Which of the crystals that contain tungsten has the wanted formation energy

Find which of 10 crystals that contain tungsten has a formation energy within 0.04 eV/atom of −1.56 eV/atom. Each candidate is calculated in turn, using PBEsol in GPAW.

From earlier calculations, the volumes per atom of the candidates are as follows.

```
candidate  structure  volume per atom (Å³)
NiW3           Fm-3m                14.547
Co6WMo        P4/mmm                11.207
WGe            P2_13                15.203
TiWMoSi6        Fmm2                13.531
W2Mo3           C2/m                15.463
W5Si9Ge         Imm2                13.565
TaWGe2        P4/mmm                17.111
AgW             R-3m                15.970
WTeO6           P2_1                13.044
WMoSi2Ge2         Cm                14.124
```

In earlier results for crystals that contain tungsten, the volume per atom and formation energy mostly rise together, a larger volume per atom going with a higher formation energy. This shapes the choice.

1. The calculation for AgW, taken first, gives 0.58 eV/atom.
2. The value is too high. Moving to a smaller volume per atom, WTeO6 (13.044 Å³) gives −1.53 eV/atom.

The result agrees with the target of −1.56 eV/atom within the tolerance, so this is the crystal sought.